### Data for crystals of three elements: locating a given minimum optical phonon frequency

Calculations with LDA in CP2K are used to find, among 12 crystals of three elements, one whose minimum optical phonon frequency is 248.9 cm⁻¹ within 7.0 cm⁻¹. Candidates are taken one at a time. The table below gives the volume per atom of each candidate, taken from earlier calculations.

```
candidate,volume per atom (Å³)
RbCdBr3 (cubic perovskite),31.523
AlInP2 (P-4m2),22.276
ZnSnTe2 (P-4m2),34.258
GaIn3Se4 (P3m1),27.217
GaMoO4 (Cmmm),10.290
SnPbSe2 (R-3m),26.343
In2SbAs (R3m),30.662
Al4SbAs3 (Cm),23.748
In2BiAs (I-42d),31.769
Cu2AgSn (P-6m2),16.934
TiCo2Sn (Heusler),13.140
InBN2 (P-4m2),9.774
```

Earlier results for crystals of three elements show that those with a larger volume per atom mostly have a lower minimum optical phonon frequency. This trend, which holds for crystals of three elements, guides the choice of candidates.

First, ZnSnTe2 is calculated, giving a minimum optical phonon frequency of 26.8 cm⁻¹. That falls short, so the next candidate is InBN2, with a smaller volume per atom of 9.774 Å³. The calculation gives 253.4 cm⁻¹. The search therefore ends here, after two runs, with this crystal as the answer.